For Ba2SnO4 (I4/mmm), I searched for the strain along [110] under uniaxial stress that brings the density to 6.43 g/cm³ ± 0.01 g/cm³. All runs used PBEsol in CP2K 2026.2. Only the settings -1, 0, +1 and +2 % are open to me for calculations.

I began with a run at 0 %, which gave 6.39 g/cm³. The last value was too low. Because stretching a crystal usually lowers its density, I chose -1 % for the next run, and it gave 6.43 g/cm³. The result lies within the tolerance of the target, so no further runs are needed.